Among 10 crystals of space group P-3m1 that contain gallium, which one has a density of states near the Fermi level of 0.378 states/eV per atom, within 0.020 states/eV per atom? We calculate the density of states near the Fermi level one candidate at a time with PBEsol in VASP. To start with, this is the mean nearest-neighbour distance of each candidate from earlier calculations:

```
candidate	mean nearest-neighbour distance (Å)
Al2Ga	2.850
GaIn2Sb3	2.932
BaGa2H2	1.879
SrGa2H2	1.864
GaTlAg2O4	2.076
CaGa2H2	1.848
Ga2PbH2	1.869
NbGaC2	2.045
Ga3AsP2	2.545
Al2GaInSe6	2.523
```

So, going by earlier results for crystals of space group P-3m1 that contain gallium, a larger mean nearest-neighbour distance mostly means a higher density of states near the Fermi level, and that is how the candidate is chosen.

1. First up is Ga2PbH2, which gives 0.135 states/eV per atom.
2. Since that is too low, Al2GaInSe6, with a larger mean nearest-neighbour distance of 2.523 Å, is next. Result: 0.365 states/eV per atom.

That settles it: this crystal is the one we were looking for.